Among 9 crystals of space group I4/mmm, we seek one whose mean nearest-neighbour distance is 3.667 Å within 0.040 Å, calculating candidates one by one with SevenNet-l3i5 in SevenNet 0.13.0. The following table lists the known mean atomic mass of all candidates.

<table>
<tr><th>candidate</th><th>mean atomic mass (u)</th></tr>
<tr><td>MnNi2</td><td>57.44</td></tr>
<tr><td>La</td><td>138.91</td></tr>
<tr><td>TmNi2B2C</td><td>53.32</td></tr>
<tr><td>Mg4CdO5</td><td>28.96</td></tr>
<tr><td>In4Cu</td><td>104.57</td></tr>
<tr><td>PtRhRu2</td><td>125.03</td></tr>
<tr><td>LaRu2Si2</td><td>79.44</td></tr>
<tr><td>La2CoO4</td><td>57.25</td></tr>
<tr><td>ZnCd2N2</td><td>63.64</td></tr>
</table>

The choice is guided by earlier results for crystals of space group I4/mmm, in which the mean nearest-neighbour distance is mostly larger where the mean atomic mass is higher.

Starting with LaRu2Si2, one obtains a mean nearest-neighbour distance of 2.573 Å.

The next candidate, La, has a higher mean atomic mass, namely 138.91 u, since the last result was too low. Its value is 3.648 Å.

This is the crystal that was looked for, and no further candidates need be examined.